The task is to find out at which share of Se replaced by S the lattice parameter a of BiSbTe2Se (single layer) equals 4.2053 Å, within 0.0020 Å, using calculations with PBEsol in GPAW. The available settings are 0, 25, 50, 75 and 100 %, and runs can only be done at these values.

Our first run is at 50 %. It gives 4.1866 Å. Since the value is too low and we do not yet know which way to go, we add a run at 75 %, which gives 4.1771 Å. The linear estimate from the last two runs is about 1 %. The closest setting we can use is 0 %, which gives 4.2056 Å. Good, that lies within the tolerance of the target value. The search ends here.